Among 9 crystals that contain phosphorus, a crystal with a bulk modulus of 49.69 GPa (tolerance 3.00 GPa) is sought. Candidates are calculated one after the other with PET-OMAD-S using UPET.

In the following table, the formation energy known from earlier calculations is shown for each candidate.

| candidate | formation energy (eV/atom) |
|---|---|
| In4SbAsP2 (I-42m) | -0.1449 |
| Ga4In2Sb3AsP2 (P1) | -0.1876 |
| B4Sb2AsP (Cm) | 0.1253 |
| Ga6As5P (P3m1) | -0.3216 |
| AlGa3Sb2P2 (Pmm2) | -0.2216 |
| Ga3InBiSb2P (Cm) | -0.0729 |
| Al3PN2 (P3m1) | -0.8962 |
| Al4AsPN2 (P-42m) | -0.6847 |
| Al4Ga4P7N (Cm) | -0.4493 |

For crystals that contain phosphorus, a lower bulk modulus has mostly been found together with a higher formation energy in earlier results, and candidates are chosen on this basis.

The search is begun with AlGa3Sb2P2, for which 62.22 GPa is obtained. Since the result is too high, a higher formation energy is required. The candidate Ga3InBiSb2P (-0.0729 eV/atom) gives 49.28 GPa. The crystal looked for is thus identified, its result matching the target of 49.69 GPa.